To find which of 12 crystals of 5 elements has a band gap of 3.626 eV within 0.100 eV, we run PBE+D3(BJ) calculations in CP2K, one candidate at a time. The geometries were taken from an earlier relaxation carried out with r2SCAN.

The candidates and their known mean atomic mass are as follows.

| candidate | structure | mean atomic mass (u) |
|---|---|---|
| Mg2ZnCd2HgTe6 | C2 | 108.75 |
| CaH2CClO3 | C2/m | 17.19 |
| PbP2H5CI3 | Amm2 | 55.57 |
| Li4Cd2GeSnS8 | Pm | 43.77 |
| Ba3SrH6Se12N2 | P-6 | 61.72 |
| AlGaInAsP2 | Cm | 58.07 |
| GeP2H5CI3 | Amm2 | 44.36 |
| Al3Ga2InAs2P4 | Cm | 50.75 |
| SnP2H5CI3 | Amm2 | 48.20 |
| Na2H3CO4F | P2_1/m | 13.09 |
| AlGa2In3As2P4 | Cm | 65.39 |
| Si3GeSeN4O | P1 | 30.79 |

Earlier results for crystals of 5 elements show that those with a higher mean atomic mass mostly have a smaller band gap, which helps guide the choice here.

The search opens with GeP2H5CI3, and its band gap is 0.984 eV. The value falls short, so we move to Na2H3CO4F, with a lower mean atomic mass of 13.09 u, and obtain 5.301 eV. A linear estimate from the last two results points to a mean atomic mass near 25.22 u. The nearest remaining candidate is Si3GeSeN4O, at 30.79 u, which yields 3.615 eV. This is the crystal we were looking for, so the search stops here.